For Zn2SeS (R3m), what pressure gives a lattice parameter a of 3.8693 Å within 0.0020 Å? Calculations with Stillinger-Weber, done in LAMMPS 22 Jul 2025, will tell us. Keep in mind that the search is limited to the settings 0, 1, 2 and 3 GPa, because runs can only be carried out at these.

We begin at 0 GPa and obtain 3.9150 Å. The result so far is too high. Since pressure usually shortens the lattice parameters, the next setting should lie on the side that corrects this, so we ran 2 GPa, which gave 3.8824 Å. A straight line through the last two runs reaches the target at about 2.8 GPa. The nearest available setting is 3 GPa, which gives 3.8685 Å. This result meets the target within the tolerance, so we stopped the search at this point.